Using SIESTA with PBE, we determine the biaxial strain in the (110) plane at which the minimum direct gap of ZrCoBi (half-Heusler) comes to 1.202 eV, allowing a tolerance of 0.030 eV. The geometries were taken from a preceding relaxation with r2SCAN. Runs are limited to 0, +1.5, +3 and +4.5 %, and no intermediate settings are available.

The first run, at 0 %, gives 1.708 eV. A value that is too high at the outermost setting leaves only one direction for the search. The next run therefore used +1.5 %, and the value obtained was 1.608 eV.

Since the last step moved toward the target but fell short, the next setting is +4.5 %, further along. The result is 1.204 eV. This lies within the tolerance, and the search is complete after three runs in total.

The following table collects all of these runs in the sequence in which they were performed.

| strain (%) | minimum direct gap (eV) |
|---|---|
| 0 | 1.708 |
| 1.5 | 1.608 |
| 4.5 | 1.204 |